# Surface energy of InP (wurtzite) as a function of thickness of a film with (10-10) faces

For InP (wurtzite), the thickness of a film with (10-10) faces is sought at which the surface energy equals 0.508 J/m², with a tolerance of 0.001 J/m². The values are obtained from calculations with PBE in VASP 6.6.1. Only the settings 3.6, 7.3, 10.9 and 14.6 Å are accessible to calculation.

The first run, at 7.3 Å, gives 0.489 J/m². The result lies below the target. Since one run alone does not show which way to go, a further calculation follows at 10.9 Å. It yields 0.505 J/m².

The last step went in the right direction but not far enough. The next run is therefore made at 14.6 Å, further along, and gives 0.508 J/m². The result is therefore close enough to the target of 0.508 J/m², and the search ends after three runs.